Biaxial strain in the (0001) plane as a control on the mean nearest-neighbour distance of WSe2 (P6_3/mmc)

This section traces a search for the biaxial strain in the (0001) plane at which the mean nearest-neighbour distance of WSe2 (P6_3/mmc) equals 2.5111 Å, within 0.0010 Å, based on PET-OMAD-S+D3(BJ) calculations performed in UPET. Calculations are available only at the following settings: -1.6, -0.8, 0, +0.8 and +1.6 %.

At -0.8 %, the initial run returns 2.5057 Å.
The current value is too low, and the physics offers a clear guide here: stretching a crystal usually moves its atoms apart. Following this, the search turns to 0 %, where the value is 2.5105 Å.
This meets the target of 2.5111 Å within the tolerance, which concludes the search after two runs.